We look for the biaxial strain in the (001) plane that brings the density of HfTiPb2O6 (I4/m) to 9.19 g/cm³, allowing a deviation of 0.01 g/cm³. Each run uses PBE in VASP. Runs are possible at -2.25, -1.5, -0.75 and 0 % and at no other setting.

A first run is made at -1.5 %, and it gives 9.36 g/cm³.
It is known that stretching a crystal usually lowers its density. Since the value so far is too high, this points the search toward 0 %, and that setting gives 9.20 g/cm³.
That result is close enough to 9.19 g/cm³, and the search stops after two runs.